Ionisation energy among single layers

Search across 10 single layers. Target ionisation energy: 8.59 eV ± 0.10 eV. Each candidate is run with HSEsol in VASP 6.6.1. The crystal structures used here had been relaxed with PBEsol. For each candidate, band gap is already known from earlier calculations:

| candidate | band gap (eV) |
|---|---|
| Al2SeS | 2.765 |
| W3MoSe8 | 2.089 |
| W3MoO8 | 1.904 |
| CaZnBr4 | 4.688 |
| W3MoS8 | 2.377 |
| SnO2 | 4.296 |
| W3MoTe8 | 1.644 |
| ZrHfSe2S2 | 1.078 |
| MgAl2H8 | 5.767 |
| Ge4Se3S | 1.405 |

Earlier results for single layers show that a larger band gap mostly comes with a higher ionisation energy. This guides the choice of candidate. The first crystal calculated is W3MoTe8, with an ionisation energy of 5.12 eV. The result is below target, so CaZnBr4, with a larger band gap of 4.688 eV, is next. It gives 8.20 eV. This lies below the target. A crystal with a larger band gap is tried next: MgAl2H8, at 5.767 eV. The result is 8.65 eV. Match found after three runs: this is the crystal that was sought.